## Screening crystals of space group P2_1/c for a wanted value of band gap

Problem: which of 11 crystals of space group P2_1/c has a band gap of 1.4 eV, within 0.2 eV? I calculate the band gap with PBE in Quantum ESPRESSO 7.5, one candidate at a time. The structures used here had already been relaxed with PBEsol. I use the known mean atomic mass of the candidates, given in the following table.

```
candidate	mean atomic mass (u)
CsHSO4	32.85
KLa2TaO6	59.39
K2Cd2O3	50.14
Cd3TeO6	56.08
La2ScInO6	53.36
ZrHfS4	66.33
Au2BiS3	116.52
YScAl2O6	28.38
PdSeS	72.48
Ca2GeO4	30.97
TaIrO4	72.86
```

Earlier results for crystals of space group P2_1/c show that those with a higher mean atomic mass mostly have a smaller band gap. I use this to choose the next candidate.

For CsHSO4, my first candidate, I obtain 5.8 eV.

The value is too high, so the next candidate is TaIrO4, with a higher mean atomic mass of 72.86 u. It yields 0.3 eV.

A linear estimate from the last two results gives a mean atomic mass of about 64.86 u. The closest remaining candidate is ZrHfS4 (66.33 u), which yields 0.4 eV.

Too low. I move to a lower mean atomic mass and choose La2ScInO6 (53.36 u), which gives 4.3 eV.

A straight line through the last two results puts the target at a mean atomic mass of about 63.00 u. Of the crystals left, KLa2TaO6 comes nearest (59.39 u), and it gives 4.2 eV.

After five runs, the results and the rule that guided the search place the wanted crystal at a mean atomic mass between 59.39 u and 66.33 u. None of the candidates I have not yet tried has a mean atomic mass in that range, so the search ends without a match. The closest result I obtained was that of ZrHfS4, at 0.4 eV.